The longitudinal speed of sound of crystals that contain tellurium: a targeted screening

Which of 9 crystals that contain tellurium has a longitudinal speed of sound of 5.7 km/s, within 0.1 km/s? We calculate the longitudinal speed of sound one candidate at a time with PBEsol in the unnamed code. The table below gives the volume per atom of each candidate, taken from earlier calculations.

```json
[
  {"candidate": "Hg4Te2SeS (P3m1)", "volume per atom (Å³)": 30.7},
  {"candidate": "AlAgSiTe3Se (P1)", "volume per atom (Å³)": 28.2},
  {"candidate": "ScCuTe2 (I-42d)", "volume per atom (Å³)": 29.4},
  {"candidate": "Ru2TeSe3 (P2_1)", "volume per atom (Å³)": 18.4},
  {"candidate": "Mg2Zn2TeS3 (P3m1)", "volume per atom (Å³)": 23.0},
  {"candidate": "Cu2HgGeTe4 (I-42m)", "volume per atom (Å³)": 28.0},
  {"candidate": "Zn2HgTe3 (P6_3mc)", "volume per atom (Å³)": 30.0},
  {"candidate": "MgCd5Te4Se2 (P3m1)", "volume per atom (Å³)": 31.9},
  {"candidate": "GaInHgTe4 (I-4)", "volume per atom (Å³)": 32.5}
]
```

Among crystals that contain tellurium, a larger volume per atom has mostly gone with a lower longitudinal speed of sound in earlier results, which helped direct the search. We begin with MgCd5Te4Se2, which gives 3.3 km/s. Since the result lies below the target, we turn to a crystal with a smaller volume per atom, namely Mg2Zn2TeS3 (23.0 Å³), which yields 4.8 km/s. The result is below the target, so Ru2TeSe3, with a smaller volume per atom of 18.4 Å³, is calculated next and gives 5.7 km/s. That places it within the tolerance, and the search concludes after three runs.